Among 13 crystals of space group Cm, one with a formation energy of −0.36 eV/atom to within 0.07 eV/atom is sought. Candidates are calculated one after another, using PBE in SIESTA 5.4.2. The volume per atom of each candidate is known from earlier calculations and is listed below.

| candidate | volume per atom (Å³) |
|---|---|
| Bi3SbPClO4 | 19.483 |
| InB2PN2 | 15.757 |
| ZrSn2Pb3O9 | 14.824 |
| Ge6SnTe6Se | 28.965 |
| TaNbSi2Ge2 | 15.752 |
| Si11Ge2SnC2 | 18.997 |
| Ta3VS10 | 25.298 |
| Sb5As3 | 29.519 |
| Ag2As2TeSe2S3 | 28.468 |
| Mg8TeSeS6 | 25.302 |
| Al5SbAs3P3 | 23.129 |
| ZrTi2Nb2N5 | 10.702 |
| Si2Ge3Sn3 | 27.969 |

Within crystals of space group Cm, earlier results associate a larger volume per atom mostly with a higher formation energy, which guides the choice. Starting with ZrTi2Nb2N5, the calculated formation energy is −1.63 eV/atom. This is below the target, so a crystal with a larger volume per atom is taken next: Al5SbAs3P3, with a volume per atom of 23.129 Å³. It gives −0.37 eV/atom. The value is within the tolerance of the target, so this is the crystal that was looked for, and two runs were needed.